**Which of the crystals of space group P3m1 has the wanted formation energy**

This entry searches 14 crystals of space group P3m1 for a formation energy of -1.376 eV/atom, within 0.090 eV/atom. Each candidate is calculated in turn with PBEsol in VASP.

The mean atomic mass is available for all candidates before the search. The list follows.

```
candidate     mean atomic mass (u)
Mg3HgTe2SeS                  79.97
Ti3Ta2                      101.10
MgZnHg2S4                    77.39
MnHgSeS                      91.64
In4AuPd3                    121.94
Al2CuRh2                     64.67
ZnSiAsP                      49.84
Zn2CdHgSe2S2                 83.23
LaYGa2O6                     46.33
Ga5InP6                      54.11
Mg4ZnHgAs4                   66.29
In8Sb4AsP3                   98.34
Mg3SeS2                      36.00
Hf2SnPb3O9                   82.75
```

Earlier results for crystals of space group P3m1 show that a higher mean atomic mass mostly goes with a higher formation energy. This guides the choice of candidates. First candidate: MnHgSeS, with a formation energy of -0.222 eV/atom. The result is above the target. The next candidate should have a lower mean atomic mass. ZnSiAsP, at 49.84 u, gives -0.151 eV/atom. ZnSiAsP did not behave as the rule of thumb expects. Its result went further from the target. So the mean atomic mass alone does not decide. As the result exceeds the target, we turn to a crystal with a lower mean atomic mass, namely Mg3SeS2 (36.00 u), which yields -1.341 eV/atom. This crystal is the one sought. The search ends.